**A target mean nearest-neighbour distance among crystals that contain copper**

The goal is to find, among 10 crystals that contain copper, a crystal whose mean nearest-neighbour distance is 2.4285 Å to within 0.0100 Å. The mean nearest-neighbour distance was computed with PET-OMat-S in UPET 0.3.1, candidate by candidate. The mean atomic mass is already known for every candidate:

<table>
<tr><th>candidate</th><th>mean atomic mass (u)</th></tr>
<tr><td>Co2Cu (I4/mcm)</td><td>60</td></tr>
<tr><td>Ba2CuSe3 (P-6)</td><td>96</td></tr>
<tr><td>Cu2ZnSnS4 (I-4)</td><td>55</td></tr>
<tr><td>CuBiSeO (P4/nmm)</td><td>92</td></tr>
<tr><td>Co2NiCu (R-3m)</td><td>60</td></tr>
<tr><td>NbCu3Se4 (I-42m)</td><td>75</td></tr>
<tr><td>Cu2GeAsP (P4mm)</td><td>61</td></tr>
<tr><td>AlGaNi2Cu2Ru2 (P4mm)</td><td>68</td></tr>
<tr><td>Mg2Cu2SnSb (P-4m2)</td><td>69</td></tr>
<tr><td>CoCu5Sn6 (P-3m1)</td><td>91</td></tr>
</table>

Among crystals that contain copper, the earlier data show mean atomic mass and mean nearest-neighbour distance mostly rising together: a higher mean atomic mass usually means a larger mean nearest-neighbour distance. The choice of candidates follows that. The first calculation is for Ba2CuSe3. It gives 2.6222 Å. That's too high, so next is a crystal with a lower mean atomic mass: NbCu3Se4, at 75 u. It gives 2.4316 Å. It's within the tolerance, so this is the one. Total: two runs.